**Screening crystals that contain vanadium by density**

Which crystal, of 10 crystals that contain vanadium, reaches a density of 11.551 g/cm³, within 0.300 g/cm³? Candidates are calculated singly with r2SCAN in the unnamed code.

For every candidate the mean atomic mass is known in advance:

```
candidate	structure	mean atomic mass (u)
VPt4	I4/m	166.25
V2AlC	R-3m	35.22
BiVO4	I4_1/a	53.99
VMoN	Imma	53.63
ZrTi2VSi8	Amm2	38.55
HfVNi4	Pmmn	77.37
V6Mo	R-3	57.37
Ti2V2SiGe	P4mm	49.72
V5Al	Cmmm	46.95
VWC	I-4m2	82.26
```

In earlier results for crystals that contain vanadium, mean atomic mass and density mostly rise together. A candidate with a higher mean atomic mass is therefore expected to have a higher density.

For V6Mo, the first candidate, the density comes out as 7.017 g/cm³.

Below the target. VWC has a higher mean atomic mass, 82.26 u, and gives 11.589 g/cm³.

That matches 11.551 g/cm³ within the tolerance. The search stops after two runs.